10 point defects in crystals that contain molybdenum are candidates. Target substitution energy: 2.25 eV, within 0.20 eV. Each is calculated in turn with PET-MAD-S 1.6 in UPET 0.3.1. Change in volume per atom for each candidate, from earlier calculations:

```
candidate  crystal structure                      defect  change in volume (%)
WMo3C4                  Imm2  Ta-doped, cell of 32 atoms                 0.638
TiMoN2                 P-3m1   B-doped, cell of 36 atoms                 1.094
MoSi2C3                 P3m1   N-doped, cell of 48 atoms                -0.427
Al10WMo                 P312  Si-doped, cell of 36 atoms                -0.481
Ta3Mo2C5                C2/m  Zr-doped, cell of 30 atoms                 0.834
Mo3Ge                  Pm-3n   V-doped, cell of 32 atoms                -0.599
TiMoC                   P3m1   N-doped, cell of 27 atoms                -0.413
TaMo3N4                P-6m2  Bi-doped, cell of 32 atoms                 2.827
WMoSi3Ge                P4mm  Sn-doped, cell of 24 atoms                 3.115
MoN                 P6_3/mmc  As-doped, cell of 32 atoms                 2.212
```

Among point defects in crystals that contain molybdenum, a larger change in volume per atom has mostly gone with a higher substitution energy in earlier results. The choice follows this.

Run 1 is V-doped Mo3Ge, with substitution energy at -0.53 eV. The result is too low, so B-doped TiMoN2 follows, its change in volume per atom larger at 1.094 %. Result 2.14 eV. This crystal lies within tolerance of the target, and the search is complete.